We look for a band gap of 1.02 eV, within 0.10 eV, among 8 crystals of space group P-4m2. One crystal is calculated at a time. The method is revPBE, and the program is FLEUR MaX-R8.1. The structures used here come from an earlier relaxation with PBE. The mean atomic masses of all candidates are known in advance. They are shown below.

```
candidate  mean atomic mass (u)
LaTaO4                     64.0
ScTaO4                     48.3
Hg2SeS                    128.1
YTaO4                      55.6
HfGeO4                     52.5
Ge3C                       57.5
Ge3Sn                      84.1
Hg2TeSe                   151.9
```

Among crystals of space group P-4m2, a higher mean atomic mass usually goes with a smaller band gap. The search uses this to pick the next candidate. The search starts with Ge3Sn. The result is 0.00 eV. The last result is too low. A lower mean atomic mass should help, so HfGeO4 (52.5 u) is calculated. It gives 1.03 eV. This matches the target of 1.02 eV within the tolerance. The search ends with this crystal.